The aim is to find the strain along [0001] under uniaxial stress at which the uniaxial stress of Sn3N4 (P6_3/m) reaches -3.12 GPa, within 0.70 GPa. Calculations with PET-MAD-S 1.6 in UPET are used to answer this. Calculations are available only at the settings -3, -1.5, +1.5 and +3 %.

The search begins at +3 %, where the result is 6.12 GPa.

The value so far is too high. Since more stretching needs more tensile stress, the next run used +1.5 %, which gave 3.13 GPa.

A straight line fitted to the previous two runs crosses the target at about -1.6 %. The next calculation uses the closest available setting, -1.5 %, and yields -3.40 GPa.

Since this value is within the tolerance of the target value, no further runs are needed.